**Screening crystals of three elements to match a target band gap**

Which of 8 crystals of three elements had a band gap of 2.70 eV, within 0.10 eV? To find out, we calculated the band gap of one candidate at a time, using WC in GPAW. Before these calculations, the crystal structures had been relaxed with PBEsol.

To guide the search, we used the mean atomic mass, which was already known for all candidates. The table below gives it.

```
candidate         mean atomic mass (u)
TaNbCo6 (P-6m2)                   78.4
YGaPb (P-62m)                    121.9
HfTiO4 (P2_1/m)                   48.4
BPO4 (P3_121)                     17.6
SnSiO4 (P2)                       35.1
AlGaRu2 (P4/mmm)                  74.7
KBiS2 (R-3m)                      78.0
CoNiSi2 (Pmm2)                    43.4
```

We used a trend seen in earlier results for crystals of three elements: those with a higher mean atomic mass mostly had a smaller band gap. This guided which candidate we picked.

We started with AlGaRu2. Its band gap was 0.00 eV.

The last value was too low, so we looked for a lower mean atomic mass. With 43.4 u, CoNiSi2 fit, and it gave 0.00 eV.

We were below the target. Following the rule of thumb, we tried BPO4, whose mean atomic mass of 17.6 u is lower. The result was 7.25 eV.

From a linear estimate through the last two points, the target lay near a mean atomic mass of 33.8 u. The nearest candidate left was SnSiO4, with 35.1 u. Its result was 2.65 eV.

The value lay within the tolerance, so this crystal was the one, and the search was complete after four runs.